Calculations with PBE in CP2K were run to find the biaxial strain in the (010) plane that brought the in-plane stress of TiSi (Cmmm) to 1.7 GPa within 0.2 GPa. Runs were possible only at -1, -0.5, +0.5 and +1 %.

The first run, at -1 %, gave -2.3 GPa. It was known that more stretching needs more tensile stress. As the current value was too low, the search moved to -0.5 %, which gave -1.1 GPa.

A linear estimate from the last two results put the target at about +0.67 %. The run was made at +0.5 %, the closest setting, and gave 0.9 GPa. A straight line through the last two runs reached the target at about +0.90 %. The nearest available setting was +1 %, which gave 1.7 GPa. The result met the target of 1.7 GPa within the tolerance, so no further runs were made.